## AlGa3In2N6 (Cm): reaching a set lattice parameter c by adjusting share of Ga replaced by Sc

My target is a lattice parameter c of 7.87 Å for AlGa3In2N6 (Cm), with a tolerance of 0.01 Å. I vary the share of Ga replaced by Sc and calculate each setting with SevenNet-l3i5 in SevenNet 0.13.0. I can only run calculations at the following settings: 0, 33.3, 66.7 and 100 %.

I started at 33.3 %, which gives 7.98 Å. The value is above the target, and with a single point I cannot tell which way to move. I tried 100 % next and got 8.08 Å. Since the result moved away from the target, I reversed direction to 0 %. There the value is 7.87 Å. This result lies within the tolerance, and I ended the search at this point.

The following table gathers the runs discussed above, listed in the sequence in which I performed them.

\begin{tabular}{lr}
\hline
share replaced (\%) & c (Å) \\
\hline
33.3 & 7.98 \\
100 & 8.08 \\
0 & 7.87 \\
\hline
\end{tabular}